Candidates among crystals that contain carbon with a prescribed density

Calculations with SevenNet-0 in SevenNet, performed for one candidate at a time, were used to find which of 13 crystals that contain carbon has a density of 7.9 g/cm³, within 0.4 g/cm³. Already known for all candidates, the mean atomic mass is shown below.

| candidate | mean atomic mass (u) |
|---|---|
| TaC (NiAs type) | 96.5 |
| SiSnPbC (Cm) | 91.5 |
| SiC (Cm) | 20.0 |
| Hf2Ti2NbC3N2 (Imm2) | 61.0 |
| Nb4SiC3 (P6_3/mmc) | 54.5 |
| Sc3FeC4 (Immm) | 29.8 |
| ZnCo3C (Pm-3m) | 50.8 |
| TaNbC2 (Fd-3m) | 74.5 |
| InC (wurtzite) | 63.4 |
| NbW2CN2 (P3m1) | 83.4 |
| Ta5C6 (P6_3/mcm) | 88.8 |
| TiSi5C6 (P3m1) | 21.7 |
| Zr2HfCN2 (Imm2) | 66.8 |

Among crystals that contain carbon, a higher mean atomic mass has mostly gone with a higher density in earlier results. The search was guided by this relation.

The first candidate, TiSi5C6, gives a density of 3.3 g/cm³.

Being too low, the value calls for a higher mean atomic mass. For ZnCo3C, with 50.8 u, the result is 8.1 g/cm³.

This crystal is therefore the one sought, and the search ended after two runs.